# A target Grüneisen parameter among crystals of space group P4/nmm

For 11 crystals of space group P4/nmm, PBEsol calculations in Quantum ESPRESSO determine the Grüneisen parameter one crystal at a time until one matches 1.475 within 0.050.

From earlier calculations, the bulk modulus of every candidate is known:

```
candidate  bulk modulus (GPa)
KLiS                     30.7
NaLiS                    37.3
BaBrF                    43.0
SrIF                     18.5
LiBeAs                   56.6
SrZnSbF                  51.6
ZrSiSe                  117.0
PbIF                     19.8
RbLiS                    27.1
BaAgSF                   61.5
BaCuSF                   70.1
```

This trend holds for crystals of space group P4/nmm in earlier results: as the bulk modulus gets higher, the Grüneisen parameter mostly gets larger. It guides which candidate comes next.

We start with RbLiS, whose Grüneisen parameter comes out as 1.354. Since the value is too low, we move to a higher bulk modulus and calculate NaLiS (37.3 GPa), which yields 1.449. With this result inside the tolerance, the search is complete.